One of 11 crystals of space group P2/m that contain nitrogen is to be found whose band gap is 0.43 eV, to within 0.04 eV. SCAN calculations in VASP treat one candidate at a time. Before these calculations, each structure was relaxed with r2SCAN. Known beforehand is the mean atomic mass of every candidate:

```
candidate  mean atomic mass (u)
YScAl2N4                     30
Y6ScInN8                     50
Ta2Mo2CN                     97
YSc2N3                       37
Y6ScGaN8                     48
Y6ScBN8                      44
ScAl2GaN4                    28
V6CN5                        32
Zr6CN5                       52
Y6ScAlN8                     45
Nb6CN5                       53
```

Earlier results for crystals of space group P2/m that contain nitrogen show that those with a higher mean atomic mass mostly have a smaller band gap. This guides the choice.

For ScAl2GaN4, the first candidate, the band gap is 2.11 eV. Too high, so next a crystal with a higher mean atomic mass: Ta2Mo2CN, at 97 u. It gives 0.00 eV. Too low, so next a crystal with a lower mean atomic mass: Zr6CN5, at 52 u. It gives 0.00 eV. The result is below the target. A lower mean atomic mass is needed, so YSc2N3 (37 u) comes next and gives 0.40 eV. This is the crystal sought, and the search stops here after four runs.